**Target volume per atom of Y3AlGaN5 (Cm): scan over share of Y replaced by Sc**

The aim was to find the share of Y replaced by Sc at which the volume per atom of Y3AlGaN5 (Cm) reached 10.7 Å³, within 0.2 Å³. This was answered with PET-MAD-S 1.6 calculations in UPET. No runs were possible between or beyond the listed settings, which were 0, 33.3, 66.7 and 100 %.

The first run, at 100 %, gave 10.4 Å³. With the first run already at the end of the available settings and its result too low, only one side was left to search. The run at 66.7 % followed and gave 11.2 Å³. The search ended without a match. The settings 66.7 % and 100 % are neighbours, and their results bracketed 10.7 Å³, yet both fell outside the tolerance. The nearest was 100 %, at 10.4 Å³. Linear interpolation between them placed the target at about 88 %.